We ask at which biaxial strain in its plane the ionisation energy of ScAlCl6 (single layer) reaches 8.121 eV, within 0.006 eV, and answer with PBEsol calculations in VASP. Runs are available at 0, +0.75, +1.5 and +3 % and at no other setting.

Our first run uses 0 % and returns 7.988 eV. The opening run at the edge of the range returns a value below the target. That leaves settings on one side only, and +0.75 % comes next, with a result of 8.030 eV.

A straight line through the two latest points meets the target near +2.38 %. At +3 %, the closest available setting, we obtain 8.117 eV. The value is close enough to the target, so the search concludes after three runs.